**Screening carbon interstitials for a target defect formation energy**

I looked for a defect formation energy of 3.190 eV, within 0.100 eV, among 10 carbon interstitials. Each candidate was calculated in turn, using PET-OMAD-S in UPET 0.3.1. From earlier calculations, the candidates have the following maximum shifts of a host atom.

| candidate | crystal structure | defect | max. shift of a host atom (Å) |
|---|---|---|---|
| Nb3Ir | Pm-3n | C interstitial, cell of 33 atoms | 0.41 |
| TaNb3N4 | Pmm2 | C interstitial, cell of 33 atoms | 0.80 |
| Hf2TiWSi8 | C222 | C interstitial, cell of 25 atoms | 0.34 |
| TaNbVC3 | P3m1 | C interstitial, cell of 25 atoms | 0.42 |
| Ge | R-3 | C interstitial, cell of 33 atoms | 0.75 |
| Mg3Cd | P6_3/mmc | C interstitial, cell of 25 atoms | 0.11 |
| MoB2 | P6/mmm | C interstitial, cell of 25 atoms | 0.48 |
| Cu | fcc | C interstitial, cell of 28 atoms | 0.10 |
| W2C | Pbcn | C interstitial, cell of 25 atoms | 0.13 |
| InN | rock salt | C interstitial, cell of 33 atoms | 0.64 |

The choice follows a trend seen for carbon interstitials: where the maximum shift of a host atom is larger, the defect formation energy is mostly higher too.

1. The C interstitial in W2C came first, with a result of 1.512 eV.
2. That falls short. A crystal with a larger maximum shift of a host atom should help, so I ran the C interstitial in MoB2, whose maximum shift of a host atom is 0.48 Å. It gave 4.792 eV.
3. From the last two results, a linear estimate suggests a maximum shift of a host atom of about 0.31 Å. So I ran the C interstitial in Hf2TiWSi8, whose maximum shift of a host atom of 0.34 Å is closest. That gave 2.409 eV.
4. A straight line through the last two results puts the target at a maximum shift of a host atom of about 0.39 Å. Of those left, the C interstitial in Nb3Ir comes nearest, at 0.41 Å. It gave 1.619 eV.
5. The C interstitial in Nb3Ir went the wrong way, despite the rule of thumb. Maximum shift of a host atom clearly isn't the whole story. The search continued. Because the last result is too low, the C interstitial in TaNbVC3 is chosen next for its larger maximum shift of a host atom, 0.42 Å. It yields 3.170 eV.

This one fits, so I stopped here.